Here, 16 crystals that contain nitrogen are candidates, and the task is to find one whose effective electron mass is 0.32 mₑ, within 0.02 mₑ. Effective electron mass is calculated for each in turn with LAK in VASP. From earlier calculations, the band gap is known for every candidate:

```
candidate	structure	band gap (eV)
Ca2NF	P-3m1	1.61
KTeCN	Pbcm	3.19
MgSiN2	I-42d	4.46
AlB2PN2	P3m1	0.78
Sc4InN5	I4/m	1.51
Al6P5N	P31m	2.28
Sc2ZnSnN4	Pm	1.40
YScIn2N4	Cm	1.78
AlIn3B2N6	Cm	1.12
Sr2CaSbN	P4/mmm	0.38
Y2Sc2InN5	R-3m	1.16
ScBN2	P3m1	2.64
GaIn2BN4	Pm	1.16
LaZrNO2	Pmma	1.85
Al3AsPN	Imm2	1.06
BaZnNF	P4/nmm	2.09
```

In earlier results for crystals that contain nitrogen, crystals with a larger band gap mostly show a larger effective electron mass, and the candidates are chosen accordingly.

For the first candidate, GaIn2BN4, the result is 0.16 mₑ. Since the result is too low, BaZnNF is chosen for its larger band gap (2.09 eV). It gives 0.33 mₑ. This matches the target of 0.32 mₑ within the tolerance, and after two runs the crystal sought has been found.